# Screening mercury-doped crystals for a target substitution energy

The goal was to identify which of 9 mercury-doped crystals has a substitution energy of 1.06 eV to within 0.10 eV. For this purpose, the substitution energy was calculated with MACE-MPA-0+D3(BJ) in MACE 0.3.16, one candidate after another. For each candidate, the distance to the site's neighbours obtained in earlier calculations is given in the table below.

```
candidate  crystal structure                      defect  mean distance to neighbours (Å)
AlGaH6                  Imma  Hg-doped, cell of 32 atoms                             1.92
K2NaGaAs2               C2/c  Hg-doped, cell of 24 atoms                             2.77
GaInAs2                  R3m  Hg-doped, cell of 28 atoms                             2.61
Al4TeSeS2               P3m1  Hg-doped, cell of 32 atoms                             2.68
Zn5Te4Se                 R3m  Hg-doped, cell of 40 atoms                             2.78
Al2In3As5                R3m  Hg-doped, cell of 40 atoms                             2.61
Cu2AgPS4               I-42m  Hg-doped, cell of 32 atoms                             2.54
GaInO3                   R32  Hg-doped, cell of 40 atoms                             2.35
Ga5InN6                 P3m1  Hg-doped, cell of 36 atoms                             2.25
```

For mercury-doped crystals, a larger distance to the site's neighbours has mostly been found alongside a lower substitution energy in earlier results, which informed the order in which candidates were examined.

The first candidate, Hg-doped Zn5Te4Se, gives a substitution energy of 0.76 eV. As the value lies below the target, the search continued with Hg-doped K2NaGaAs2, which has a smaller distance to the site's neighbours of 2.77 Å and gives 1.11 eV. With agreement within the tolerance, this crystal is the one sought, found after two runs.